**Picking one of the crystals that contain tellurium by its maximum zone-centre phonon frequency without LO shift**

Which crystal should we pick? The candidates are 12 crystals that contain tellurium. The goal is a maximum zone-centre phonon frequency without LO shift of 130.57 cm⁻¹, within 20.00 cm⁻¹. We compute the maximum zone-centre phonon frequency without LO shift of each candidate separately, with SevenNet-l3i5 in SevenNet 0.13.0. The mean atomic mass needs no new calculation. Here are the known values for all candidates.

```
candidate,structure,mean atomic mass (u)
InAgTeS,R3m,95.6
ZnPbTeSe,P3m1,119.8
GaSbTe3,Immm,114.9
CdCu2SnTe4,Ama2,108.6
BaLaAgTeO6,F-43m,60.8
Zn5CdTe5O,P3m1,91.1
Li2PbTeO6,R3,44.5
LiIn3P2Te2,P-4m2,83.6
Cd6TeS5,P3m1,80.2
GaIn2Te2Se,P3m1,105.6
Mg3Ag2P2Te,P4/mmm,59.8
Zn5TeSe2S2,Imm2,67.7
```

We can use a trend seen in crystals that contain tellurium. Those with a higher mean atomic mass mostly have a lower maximum zone-centre phonon frequency without LO shift.

Our first calculation is for InAgTeS. It gives 193.85 cm⁻¹. Above the target, so the next candidate should have a higher mean atomic mass. GaIn2Te2Se, at 105.6 u, gives 123.41 cm⁻¹. We have found the crystal we were looking for. The search is over.